### Locating a wanted volume per atom among crystals that contain mercury

We look for the crystal among 14 crystals that contain mercury whose volume per atom is 11.898 Å³, within 0.800 Å³, and calculate the volume per atom of one candidate at a time with SevenNet-l3i5 in SevenNet.

The following table gives the known mean atomic mass of all candidates.

```
candidate	structure	mean atomic mass (u)
MgHg3O4	Cmmm	86.26
HgGeSnO	R3m	101.98
CdHg2PbSe4	P3m1	129.58
HgPb2	I4/mcm	205.00
Hg4TeSeS2	Cm	134.13
Mg2ZnHgO4	P4mm	47.32
Zn2CdHg3Te6	Cm	134.21
Cu2HgSiO4	Pmn2_1	52.47
Mg2Hg3S5	Imm2	81.07
HgPbSe2	R-3m	141.43
Cu2HgGeS4	I-42m	66.07
MgZnCd2Hg2O6	Cm	67.64
CdHg4S5	Imm2	107.51
Zn2Hg3Se2S3	R3m	98.67
```

The choice follows a trend from earlier results for crystals that contain mercury: those with a higher mean atomic mass mostly have a larger volume per atom.

The first candidate is Cu2HgGeS4, and its volume per atom is 20.476 Å³. The value lies above the target, and Mg2ZnHgO4, with a lower mean atomic mass of 47.32 u, comes next. The calculation yields 11.816 Å³. The result for Mg2ZnHgO4, 11.816 Å³, meets the target, so the search stops after two runs.